### Worked example: choosing among point defects in crystals that contain aluminium by maximum gap near the Fermi level

In this exercise we search among 12 point defects in crystals that contain aluminium for one whose maximum gap near the Fermi level is 1.94 eV within 0.08 eV. Each candidate is calculated in turn with PBEsol in the unnamed plane-wave code. The table below lists, for each candidate, the distance to the site's neighbours obtained in earlier calculations.

```
candidate   crystal structure                                           defect  mean distance to neighbours (Å)
ScAlO3                    R3c                                           25% Pb                           2.3226
Al2GaInP4                 R3m                       Cd-doped, cell of 32 atoms                           2.4897
AlGaInP3                 P3m1                       Mg-doped, cell of 24 atoms                           2.4878
Mg2AlAgTe4              I-42m                       Cd-doped, cell of 40 atoms                           2.7901
AlIn3P4                 P-42m  25% Se, −2.4% biaxial strain in the (001) plane                           2.6537
YAlO3                     R32                       Ge-doped, cell of 40 atoms                           2.1173
AlGa7As8                   Pm                       Te-doped, cell of 32 atoms                           2.6888
AlGaIn2P4                  Cm                                          12.5% C                           2.1182
AlIn5AsP5                P3m1                       Ga-doped, cell of 48 atoms                           2.4480
Al2O3                    R-3c                       Ir-doped, cell of 40 atoms                           2.0331
Al3InAs3P                  Pm                       Pb-doped, cell of 32 atoms                           2.7397
AlGa3InBP6                 P1                       Ge-doped, cell of 48 atoms                           2.4221
```

Earlier results for point defects in crystals that contain aluminium show that distance to the site's neighbours and maximum gap near the Fermi level mostly move in opposite directions, so that a larger distance to the site's neighbours tends to go with a smaller value of maximum gap near the Fermi level. We use this to guide the choice among the candidates.

1. For AlIn3P4 with 25% Se, our first candidate, the result is 0.71 eV.
2. That falls short, so we pick a candidate with a smaller distance to the site's neighbours, namely Ge-doped AlGa3InBP6 (2.4221 Å), which yields 0.85 eV.
3. This is too low, so we turn to a crystal with a smaller distance to the site's neighbours: Ge-doped YAlO3, whose distance to the site's neighbours is 2.1173 Å. It gives 1.99 eV.

This is the crystal we were looking for, and it took three runs to find it.